Task: find which of 13 crystals of three elements has a maximum zone-centre phonon frequency without LO shift of 330 cm⁻¹, within 30 cm⁻¹. The maximum zone-centre phonon frequency without LO shift is calculated for one candidate at a time, with PBE in VASP 6.6.1. The table lists the mean nearest-neighbour distance for each candidate, from earlier calculations.

| candidate | mean nearest-neighbour distance (Å) |
|---|---|
| CuAgCl2 (P3m1) | 2.39 |
| WSnO5 (Pmn2_1) | 1.90 |
| K4I3Cl (Pm-3m) | 3.52 |
| SiCO4 (Cmmm) | 1.62 |
| TaTl3Se4 (I-43m) | 2.75 |
| CdCu2Sn (P-6m2) | 2.61 |
| HfVO4 (Pc) | 1.91 |
| Mg3ZnSe4 (Pm-3m) | 2.74 |
| ZnSnP2 (P-4m2) | 2.43 |
| In3AsP2 (I-4m2) | 2.60 |
| LuInO3 (P3m1) | 2.20 |
| Y4Bi3Sb (Pm-3m) | 3.15 |
| Al4BiP3 (Amm2) | 2.43 |

Earlier results on crystals of three elements are used here. In that group, the maximum zone-centre phonon frequency without LO shift is mostly lower where the mean nearest-neighbour distance is larger.

1. We start with CdCu2Sn. Result: 225 cm⁻¹.
2. The result is below target. We move to a smaller mean nearest-neighbour distance and pick ZnSnP2 (2.43 Å). Result: 319 cm⁻¹.

The target was 330 cm⁻¹. This crystal meets it, so the search stops.